## KLiTe (P4/nmm): setting the volume per atom with the pressure

Using PET-OMat-S in UPET, we look for the pressure that brings the volume per atom of KLiTe (P4/nmm) to 28.0 Å³, with a tolerance of 0.2 Å³. The available settings are limited to 0, 1, 2 and 4 GPa.

Our first try is at 0 GPa, which gives 30.4 Å³.

Our current value is too high, and pressure lowers the volume per atom. The search therefore moves to 2 GPa, which gives 27.9 Å³.

The result is close enough to the target, so we are done after two runs.